At which biaxial strain in the (0001) plane does the density of Mg2SiGeO6 (R3) reach 4.319 g/cm³, within 0.005 g/cm³? Calculations with PBEsol in GPAW answer this. Only the settings -0.5, 0, +0.5 and +1 % are available for calculation.

At 0 %, the calculation returns 4.349 g/cm³. The current value is too high. It is known that stretching a crystal usually lowers its density, so the search shifts to +1 % and finds 4.285 g/cm³. A linear estimate from the last two results points to about +0.47 %. We run the closest setting, +0.5 %, and get 4.316 g/cm³. This result lies close enough to the target of 4.319 g/cm³, and the search ends after three runs.